Search for a prescribed volume per atom among crystals of two elements

This search identifies, among 10 crystals of two elements, a crystal whose volume per atom equals 5.7 Å³ within 0.6 Å³, calculating one candidate at a time (PBEsol, VASP 6.6.1).

The table gives the known mean atomic mass of every candidate.

```
candidate    structure  mean atomic mass (u)
RuMo           WC type                 98.51
MgS          CsCl type                 28.18
SrSi              Cmcm                 57.85
Ta2Tl      cubic Laves                188.76
MgSe          wurtzite                 51.64
C3N4             P-43m                 13.15
TlAu3       Cu3Au type                198.82
CoSi2           I4/mcm                 38.37
SbH2          fluorite                 41.26
BaS           P6_3/mmc                 84.70
```

Earlier results for crystals of two elements show that a higher mean atomic mass mostly goes with a larger volume per atom, which guides the choice. RuMo is tried first, with a volume per atom of 14.3 Å³. The value is too high. SbH2, with a lower mean atomic mass (41.26 u), gives 11.7 Å³. Too high. A lower mean atomic mass is needed, so C3N4 (mean atomic mass 13.15 u) is calculated, giving 5.8 Å³. This crystal meets the target of 5.7 Å³, ending the search after three runs.